### Maximum zone-centre phonon frequency without LO shift of crystals that contain zirconium: search for a set value

Question: which of the 13 crystals that contain zirconium has a maximum zone-centre phonon frequency without LO shift of 671 cm⁻¹, within 20 cm⁻¹? The maximum zone-centre phonon frequency without LO shift is calculated with PET-OMAD-S in UPET 0.3.1, one candidate at a time.

Earlier calculations give the following values of bulk modulus for the candidates.

```
candidate          bulk modulus (GPa)
ZrSiO4 (I4_1/a)                235.28
ZrHf4N5 (R-3m)                 258.92
ZrNb2Mo3N6 (P3m1)              304.10
ZrSi2GeO8 (Pm)                 245.85
Zr3Hf3RuN7 (I4mm)              250.74
ZrWC (P3m1)                    212.06
ZrPtSn2S8 (C2/m)                37.81
Zr3Hf3SiC2N3 (Cm)              202.42
ZrCu2N2 (P-3m1)                177.89
ZrHfTi2S8 (C2/m)                44.61
ZrHfTi2Si4 (Pmmm)              125.19
Sc3ZrN4 (Pm-3m)                206.69
ZrSiGe4N8 (R3m)                235.44
```

In earlier results for crystals that contain zirconium, the maximum zone-centre phonon frequency without LO shift is mostly higher where the bulk modulus is higher. This is used to select among the candidates.

The first candidate is Zr3Hf3SiC2N3. Its maximum zone-centre phonon frequency without LO shift: 577 cm⁻¹.

Too low, so a crystal with a higher bulk modulus is next: ZrSiGe4N8, with bulk modulus 235.44 GPa. It gives 945 cm⁻¹.

Estimate (straight line, last two results): bulk modulus of 210.85 GPa. Remaining candidate closest to it: ZrWC, 212.06 GPa. Result: 609 cm⁻¹.

Since the last result is too low, the next candidate has a higher bulk modulus: ZrSiO4, at 235.28 GPa, giving 867 cm⁻¹.

After four runs, the search ends without a match. The results and the search rule place the required bulk modulus between 212.06 GPa and 235.28 GPa, and none of the untried candidates falls in that range. The nearest value obtained is ZrWC's, 609 cm⁻¹.